The biaxial strain in the (100) plane giving CaCdF4 (P4/mmm) a maximum zone-centre phonon frequency without LO shift of 369.3 cm⁻¹ (within 1.0 cm⁻¹) is sought. Each run uses PBE in GPAW. Runs are available only at -1.6, 0, +0.8 and +1.6 %.

Initial setting 0 %, result 376.4 cm⁻¹. Too high. One run does not show the direction, so a second run at -1.6 %: 390.2 cm⁻¹. Estimate by straight line: +0.82 %. Next run at +0.8 %: 371.4 cm⁻¹. Still short of the target. Further on at +1.6 % gives 366.4 cm⁻¹. The two neighbouring settings +0.8 % and +1.6 % bracket the target of 369.3 cm⁻¹, yet both results are outside the tolerance, so the search stops here. Nearest result: 371.4 cm⁻¹, for +0.8 %. Linear estimate of where the target would be reached: +1.14 %.

The runs so far are listed below in chronological order.

```
strain (%)  max. phonon at Γ, no LO shift (cm⁻¹)
0                                          376.4
-1.6                                       390.2
0.8                                        371.4
1.6                                        366.4
```